# A target band gap among crystals of space group Pna2_1

Among 10 crystals of space group Pna2_1, we look for one with a band gap of 2.788 eV, within 0.080 eV. Each candidate is calculated in turn, using PBE in VASP 6.6.1. The crystal structures had been relaxed beforehand with a different method, PBEsol. For each candidate the mean atomic mass is known in advance, as shown in the following table.

```
candidate  mean atomic mass (u)
NaInS2                    50.48
NbAsO4                    38.64
ScInN2                    46.95
ZnCl2                     45.43
MgGeN2                    31.24
GaCuO2                    41.32
LiGaS2                    35.20
LiInS2                    46.47
SiO2                      20.03
MgSiN2                    20.10
```

Among crystals of space group Pna2_1, a higher mean atomic mass has mostly gone together with a smaller band gap in earlier results, and we use this to choose.

The search begins with MgSiN2, which gives 4.125 eV. The result lies above the target. We therefore move to LiGaS2, with a higher mean atomic mass of 35.20 u, and obtain 3.030 eV. A straight line through the last two results puts the target at a mean atomic mass of about 38.54 u. Of the candidates left, NbAsO4 comes nearest (38.64 u), and it gives 2.835 eV. Since the result lies within the tolerance, this is the crystal sought and no further candidates need checking.